This section reports on a search for the biaxial strain in the (10-10) plane at which Ta3AlC2 (P6_3/mmc) attains a volume per atom of 13.33 Å³, with a tolerance of 0.02 Å³. All runs use SevenNet-0 in SevenNet 0.13.0. Calculations can be carried out only at the following settings: -1.5, -0.75, 0, +0.75 and +1.5 %.

The initial run was made at 0 % and produced 13.41 Å³. The value obtained so far is too high. Since stretching a crystal usually gives it more volume, the next run was made at -0.75 %, which gives 13.32 Å³. The search is therefore complete, having required two runs in total. If the runs are interpolated, 13.33 Å³ exactly is expected at approximately -0.667 %.